Finding the pressure that gives Sb2Te3 (C2/m) a set lattice parameter b

Which pressure gives Sb2Te3 (C2/m) a lattice parameter b of 4.220 Å, within 0.002 Å? Each run is a PBE+D3(BJ) calculation in GPAW. Runs are limited to 0, 0.5, 1, 1.5 and 2 GPa.

At 0 GPa the calculation gives 4.233 Å.
Current value: too high. It is known that pressure usually shortens the lattice parameters. This points to 1 GPa as the next setting, and it gives 4.209 Å.
From a linear estimate, the target lies at about 0.54 GPa. Running the nearest setting, 0.5 GPa: 4.221 Å.
That lies close enough to the target of 4.220 Å, and the search stops here after three runs.